The density of W2MoO9 (Cmmm) depends on the strain along [010] under uniaxial stress. The setting at which it reaches 5.66 g/cm³, within 0.01 g/cm³, is located here by calculations with PET-OMAD-S in UPET 0.3.1. The available settings are restricted to -2.25, -1.5, -0.75 and 0 %, and no intermediate values can be computed.

At -2.25 %, the starting point, the result is 5.69 g/cm³.

At this stage the result is too high. It is known that stretching a crystal usually lowers its density, and the search therefore moves to -1.5 %, where the value is 5.66 g/cm³. The deviation from the target is within the tolerance, and the search ends here.